The search looked for a Grüneisen parameter of 1.826, within 0.030, among 11 crystals of space group P4mm. Each candidate was calculated in turn in VASP at the PBEsol level. The bulk modulus of each candidate, known from earlier calculations, was as follows.

```
candidate,bulk modulus (GPa)
TiAlRhRu,222
TiAlNiRu,199
Y2ScInN4,176
Al3NiPtRh,195
Al3PtRhIr,219
Sr2H2BrCl,40
Al3PtRhRu,214
Al3NiRhRu,199
PbTiO3,81
Al3CoNiRu,192
Al3NiIrRu,212
```

The choice of candidates followed earlier results for crystals of space group P4mm, in which a higher bulk modulus mostly came with a larger Grüneisen parameter.

Al3CoNiRu was calculated first. Its Grüneisen parameter was 1.743.

The result was too low, so a crystal with a higher bulk modulus was taken next: TiAlNiRu, whose bulk modulus is 199 GPa. It gave 1.765.

A candidate with a higher bulk modulus was needed because the result was too low. Al3NiIrRu, with 212 GPa, gave 1.843.

As this crystal met the target of 1.826, it was taken as the result of the search.